## The Debye temperature of LiGaS2 (I-42d) as a function of share of S replaced by Se

Using PBEsol in the unnamed code, we search for the share of S replaced by Se that gives LiGaS2 (I-42d) a Debye temperature of 277.3 K, within a tolerance of 3.0 K. Only the settings 25, 50, 75 and 100 % can actually be computed here.

Our first calculation is at 25 %, and it gives 301.4 K.

We started at the edge of the range and landed too high. From here the search can only go one way, so we try 50 %. This gives 277.1 K.

This is within the tolerance, and no further runs are needed.

An interpolation between the runs puts the exact 277.3 K at about 49.8 %.